The aim was a lattice parameter c of 15.043 Å for CuSbS2 (Pnma), to within 0.050 Å, by adjusting the share of Cu replaced by Ag. The calculations used PET-MAD-S 1.6 in UPET. Please keep in mind that only 0, 25, 50, 75 and 100 % can be computed. Intermediate settings are not accessible.

At 100 %, the calculation gives 15.606 Å. With the first run at the end of the available range giving a value that is too high, all remaining settings lie on one side of it. Of these, 75 % is tried next and gives 15.315 Å. Linearly, the target would be reached at about 52 %. The nearest setting available is 50 %, and it yields 15.009 Å. With the result inside the tolerance, the search stops at this point.